Which thickness of a film with (101) faces gives Hf3Si2 (P4/mbm) a density of states near the Fermi level of 0.963 states/eV per atom, within 0.008 states/eV per atom? Runs with PBEsol in the unnamed code settle it. Runs are possible only at the following settings: 4.8, 6.4, 8 and 9.6 Å.

At 6.4 Å the result is 0.872 states/eV per atom.

This falls short of the target. To find the direction, a second run is made at 9.6 Å. The result is 0.809 states/eV per atom.

That step made things worse. At 4.8 Å, on the opposite side, the result is 0.968 states/eV per atom.

Close enough to the target. Search finished after three runs.

The runs, in the order in which they were carried out, are as follows.

```
thickness (Å),DOS within 0.2 eV of the Fermi level (states/eV per atom)
6.4,0.872
9.6,0.809
4.8,0.968
```